## Finding the pressure that gives Ge2Pb5C3 (P3m1) the wanted lattice parameter a

We look for the pressure that gives Ge2Pb5C3 (P3m1) a lattice parameter a of 3.6548 Å, within 0.0050 Å, using rev-vdW-DF2 calculations in VASP. You may choose from 0, 1.5, 3 and 4.5 GPa, and no other settings are possible.

The search begins at 1.5 GPa, which gives 3.6859 Å. So far the result is too high, and it is known that pressure usually shortens the lattice parameters. The search therefore continues with 3 GPa and obtains 3.6533 Å. This result lies within the tolerance, and the search ends here.